Tuning the minimum direct gap of SiSe2 (Ibam) through the biaxial strain in the (001) plane

Using GPAW 26.7.0 with r2SCAN+D3(BJ), we search for the biaxial strain in the (001) plane at which the minimum direct gap of SiSe2 (Ibam) equals 2.243 eV to within 0.008 eV. For this question, results are available only for -3, -1.5, 0, +1.5 and +3 %.

Our starting point is 0 %. There the result is 2.282 eV. The result exceeds the target, and we do not yet know which way to go. So we try -3 %, where the value is 2.218 eV.

Fitting a straight line to the last two points, we expect the target at roughly -1.8 %. The closest available choice, -1.5 %, yields 2.248 eV. With 2.248 eV at -1.5 %, the target of 2.243 eV is met. This took three runs in all.